Runs with Stillinger-Weber in LAMMPS are used to find the pressure at which CdS (P6_3mc) has a lattice parameter c of 13.372 Å, to within 0.005 Å. Calculations are available only at the following settings: 0, 0.5, 1 and 1.5 GPa.

Starting at 1 GPa, the result is 13.401 Å. As the result to date is too high, and because pressure usually shortens the lattice parameters, the search moves to 1.5 GPa. This gives 13.369 Å.

As this falls within the tolerance, the search is complete. Between the runs, interpolation puts exactly 13.372 Å at about 1.453 GPa.